The question here is at which biaxial strain in the (0001) plane the minimum direct gap of AlN (wurtzite) reaches 5.102 eV, to within 0.040 eV. We answer it with HSE06@PBE calculations in GPAW 26.7.0. Keep in mind that a different method, PBEsol, was used to relax the crystal structures before these calculations were done. The available settings are -2, -1, 0, +1 and +2 %. Any answer therefore has to be one of these values.

A first run at 0 % returns 5.548 eV.

This is too high, and a single run does not tell us which way to go. So we make a second run, at +1 %, which gives 5.326 eV.

Drawing a straight line through the last two results, we expect the target near +2.0 %. We take the closest setting we can, +2 %, and get 5.108 eV.

This result meets the target within the tolerance, so we stopped the search at this point.